**Finding the biaxial strain in the (001) plane at which MgCu2 (cubic Laves) reaches a given in-plane stress**

In this exercise we look for the biaxial strain in the (001) plane at which MgCu2 (cubic Laves) has an in-plane stress of −3.311 GPa, within 0.300 GPa. The calculations are done with PBEsol in the unnamed plane-wave code. In this exercise the calculations can be carried out only at the settings -2, -1, +1 and +2 %, so the answer must be chosen from among these values.

Our first run is made at +1 %, and it gives 1.432 GPa. So far the value is too high. Since more stretching needs more tensile stress, the next setting should lie on the side that corrects this, and we therefore try −2 %, which gives −3.125 GPa. Since this is close enough to the target of −3.311 GPa, no further runs are needed.